Finding the biaxial strain in the (001) plane at which ZrHfO4 (Pc) reaches a target volume per atom

I looked for the biaxial strain in the (001) plane that brings the volume per atom of ZrHfO4 (Pc) to 11.355 Å³, within 0.010 Å³, using rVV10 in VASP 6.6.1 and trying one setting after another. Bear in mind that the calculations can be set up at -1.5, -1, -0.5 and 0 % and at no other settings.

To begin with I tried 0 %, which gave 11.586 Å³. The value so far was too high, and since stretching a crystal usually gives it more volume, the next setting had to lie on the side that corrects this. I chose -0.5 %, which gave 11.508 Å³. The last two runs, joined by a straight line, point to about -1.48 %. I ran the nearest setting available, -1.5 %, which came out at 11.352 Å³. Since this lies within the tolerance, the search was complete after three runs.